This search goes through 10 films that contain zinc to find a work function of 4.79 eV, within 0.04 eV. We calculate the work function with PBE in VASP for one crystal at a time. The table below lists the mean nearest-neighbour distance of every candidate, taken from earlier calculations.

| candidate | crystal structure | film | mean nearest-neighbour distance (Å) |
|---|---|---|---|
| ZnFeCo2(110) | P4/mmm | 6.1 Å | 2.42 |
| Sr2ZnAg3(110) | – | 8 Å, Zn at the surface | 2.92 |
| TiZn(110) | CsCl type | 8.8 Å | 2.74 |
| Nb3ZnNi(110) | I4mm | 7.0 Å | 2.65 |
| Mg5Zn2W7(100) | – | 12 Å, Zn at the surface | 2.66 |
| Zn2CrTe3(010) | Imm2 | 13.2 Å | 2.64 |
| ZnAl3FeNi3(110) | P4mm | 6.2 Å | 2.45 |
| Ti2Zn(110) | I4/mmm | 10.6 Å | 2.72 |
| Zn2GaNi3(110) | P4/mmm | 7.9 Å | 2.45 |
| Zn2As3I(001) | C2/c | 15.4 Å | 2.52 |

Earlier results for films that contain zinc guide the search. In these crystals, the work function is mostly smaller when the mean nearest-neighbour distance is larger.

Starting with TiZn(110), we find a work function of 4.57 eV.

This is too low, so the next candidate has a smaller mean nearest-neighbour distance: Mg5Zn2W7(100), with 2.66 Å. It gives 3.81 eV.

Against the rule of thumb, Mg5Zn2W7(100) takes us further from the target. The mean nearest-neighbour distance does not decide the outcome alone. Since the value is too low, we choose ZnFeCo2(110), with a smaller mean nearest-neighbour distance of 2.42 Å. The calculation gives 4.78 eV.

With this result, the search has found the crystal it needs.